## A target elastic constant C12 among crystals that contain mercury

We ask which of 12 crystals that contain mercury has an elastic constant C12 of 50 GPa, within 1 GPa. We compute the elastic constant C12 for one candidate at a time with PET-MAD-S 1.6 in UPET.

Previous calculations provide the volume per atom for all candidates. The table below collects them.

| candidate | structure | volume per atom (Å³) |
|---|---|---|
| Mg2Cd2HgSe5 | P3m1 | 28.1 |
| Hg5TeSe4 | I-4m2 | 30.9 |
| La4ZnHgSe8 | I-4 | 32.2 |
| Hg2SeS | P6_3mc | 27.9 |
| Mg2Hg4Te3S3 | P3m1 | 29.5 |
| SrHgF3 | R3c | 19.0 |
| Cd3HgTe2SeS | P3m1 | 31.1 |
| Hg3P2 | Pn-3m | 24.7 |
| HgAl2Se4 | I-4 | 26.1 |
| HgPbSe2 | R-3m | 26.5 |
| KGaHg2 | F-43m | 26.1 |
| CdHg4S5 | R3m | 26.0 |

Previous results on crystals that contain mercury indicate that the elastic constant C12 is mostly lower where the volume per atom is larger. The search relies on this trend.

The first candidate is HgAl2Se4. Its elastic constant C12 comes out as 24 GPa.

This falls short of the target. The next candidate has a smaller volume per atom. We choose SrHgF3, with 19.0 Å³, which yields 59 GPa.

The result is too high. We therefore pick a crystal with a larger volume per atom: Hg3P2, at 24.7 Å³. It gives 56 GPa.

This exceeds the target. The next candidate has a larger volume per atom. We choose CdHg4S5, with 26.0 Å³, which yields 50 GPa.

It matches 50 GPa within the tolerance. The search ends after four runs.